Target: volume per atom of 18.757 Å³, tolerance 0.400 Å³. Candidates: 13 crystals of space group C2/m. Method: r2SCAN. Program: the unnamed code. Calculations are made one candidate at a time. The following table gives the mean atomic mass of every candidate, which is available in advance.

```
candidate,mean atomic mass (u)
Nb2Mo3,94.7
TaZn2N3,59.0
Zr2V2WMo,94.0
ScAlN2,25.0
NiCuPd2Sn4,101.2
Sr2HfSnO6,56.8
Hf2Nb5N7,65.7
CaCu2Sn2,80.9
FeRu5Sn6,106.1
Ta2Nb3P5,79.5
Ca3Nb2O8,33.4
ZrHfGe2O8,45.2
Al2NiRh,53.9
```

In earlier results for crystals of space group C2/m, crystals with a higher mean atomic mass mostly also had a larger volume per atom, and this is used to direct the search. The first candidate is Sr2HfSnO6. Its volume per atom is 13.468 Å³. To raise the result, Zr2V2WMo is chosen, whose mean atomic mass is higher (94.0 u). Its value is 17.387 Å³. Since the value falls short of the target, the search moves to a higher mean atomic mass. NiCuPd2Sn4, at 101.2 u, gives 18.927 Å³. The result agrees with the target of 18.757 Å³ within the tolerance. This crystal is therefore the one sought, found after three runs.